### Finding the pressure at which HfWO5 (I4mm) reaches a target band gap

At which pressure does the band gap of HfWO5 (I4mm) reach 2.324 eV, within 0.010 eV? We answer this with LAK calculations in VASP 6.6.1. Before these calculations, all structures had been relaxed with PBE. The available settings are 0, 3, 6 and 9 GPa. Runs at any other setting are not possible.

Our first calculation is at 0 GPa. It yields 2.090 eV. The first run already sat at an end of the range and came out too low. So the search can only move in one direction. We try 6 GPa next. It gives 2.235 eV. A straight line through the last two runs reaches the target at about 9.7 GPa. The nearest available setting is 9 GPa. It gives 2.325 eV. The value matches 2.324 eV within the tolerance, and no further run is needed.